**Finding the biaxial strain in the (010) plane that gives CuAu3Sn4 (P2/m) its target mean nearest-neighbour distance**

At which biaxial strain in the (010) plane does the mean nearest-neighbour distance of CuAu3Sn4 (P2/m) hit 2.7558 Å, within 0.0020 Å? We find out by running PBE calculations in GPAW 26.7.0. For this study, runs are limited to -2.4, -1.6, -0.8 and 0 %, with nothing in between.

First up is 0 %, giving 2.7790 Å. So far the result is too high. We know that stretching a crystal usually moves its atoms apart, so that points to −1.6 % as the next setting. It gives 2.7558 Å. That result is within the tolerance, which wraps up the search after two runs.